The task is to find the biaxial strain in the (001) plane that brings the static permittivity of BaCl2 (Pnma) to 10.43, within 0.06. Each run uses PBEsol in VASP. Runs are possible at -3.6, -2.4, -1.2 and 0 % only.

The search begins at −2.4 %, which yields 9.52. That falls short of the target. To learn which way to go, a second run at −3.6 % follows and returns 9.20. By a linear estimate from the last two runs, the target lies at about +1.0 %. At the nearest setting, 0 %, the result is 10.43. This meets the target of 10.43 within the tolerance, so no further run follows.